The task is to find the biaxial strain in its plane that gives Hf3Se5S (single layer) a band gap of 0.910 eV. The result may differ from the target by 0.010 eV. Each run uses PBE in GPAW. Runs can be carried out at 0, +0.8, +1.6 and +2.4 % and at no other settings.

We begin with a run at 0 %. This gives 0.718 eV.

The first run was made at a setting at one end of the range, and its value was too low, so only settings on one side remain. The next run therefore uses +0.8 %, which gives 0.816 eV.

Drawing a straight line through the last two results gives about +1.57 % for the target. The nearest setting available is +1.6 %. It yields 0.908 eV.

That meets the target of 0.910 eV. No further runs are needed.